Memo: estimated Vickers hardness requirement and candidate selection among crystals that contain tin

This memo reports a search among 9 crystals that contain tin for one with an estimated Vickers hardness of 3.7 GPa, to within 0.2 GPa. Candidates are calculated one after another with GFN1-xTB using tblite. Known values of the mean nearest-neighbour distance, from earlier calculations, are as follows.

<table>
<tr><th>candidate</th><th>structure</th><th>mean nearest-neighbour distance (Å)</th></tr>
<tr><td>SiGe4Sn3</td><td>P-43m</td><td>2.52</td></tr>
<tr><td>Si5Sn</td><td>P2_1/m</td><td>2.42</td></tr>
<tr><td>Si3Ge4Sn</td><td>P-43m</td><td>2.48</td></tr>
<tr><td>Si3Ge5Sn2</td><td>Imm2</td><td>2.47</td></tr>
<tr><td>SiGe7Sn2C10</td><td>C2</td><td>1.97</td></tr>
<tr><td>Ge7Sn</td><td>P-43m</td><td>2.52</td></tr>
<tr><td>SiSn4</td><td>R-3m</td><td>2.69</td></tr>
<tr><td>Si11Sn</td><td>Cm</td><td>2.42</td></tr>
<tr><td>Si7Ge2Sn7</td><td>P3m1</td><td>2.55</td></tr>
</table>

Within crystals that contain tin, the mean nearest-neighbour distance and the estimated Vickers hardness have tended to move in opposite directions: those with a larger mean nearest-neighbour distance mostly have a lower estimated Vickers hardness. This informs the choice. Starting with Si11Sn gives an estimated Vickers hardness of 6.4 GPa. Next, Si7Ge2Sn7, picked for its larger mean nearest-neighbour distance of 2.55 Å because the last value was too high. It returns 2.6 GPa. Next, SiGe4Sn3, picked for its smaller mean nearest-neighbour distance of 2.52 Å because the last value was too low. It returns 3.7 GPa. Since this crystal fits, the search stops after three runs.